The aim is to find, among 13 crystals that contain indium, a crystal whose mean nearest-neighbour distance comes to 2.6543 Å within 0.0200 Å. The mean nearest-neighbour distance of one candidate at a time is calculated with r2SCAN in the unnamed code.

Each candidate's mean atomic mass was already known, and these values are collected below.

| candidate | mean atomic mass (u) |
|---|---|
| ZrInNi2 (P6_3/mmc) | 81 |
| InCuPd2 (P3m1) | 98 |
| GaInB2Sb4 (Cm) | 87 |
| Al2Ga3InSb6 (P31m) | 92 |
| In3Cu4Au (P-6m2) | 99 |
| Al2GaInSb4 (Pmm2) | 91 |
| InNi3 (P6_3/mmc) | 73 |
| Al3InO6 (R3) | 29 |
| Ti4In2CO (P-3m1) | 56 |
| La2Ga5In5Ni (I-4m2) | 97 |
| In2Se2S (Imm2) | 84 |
| YGaIn2O6 (P-6m2) | 48 |
| Ga3InAs4 (P-43m) | 78 |

The choice of candidates followed a trend seen in earlier results for crystals that contain indium, where a higher mean atomic mass mostly comes with a larger mean nearest-neighbour distance.

The first candidate is GaInB2Sb4, which gives 2.4191 Å.

The result is too low. A crystal with a higher mean atomic mass is chosen next, namely InCuPd2, with 98 u, and the calculation gives 2.6660 Å.

That result matches the target of 2.6543 Å, so this crystal is the one that was sought.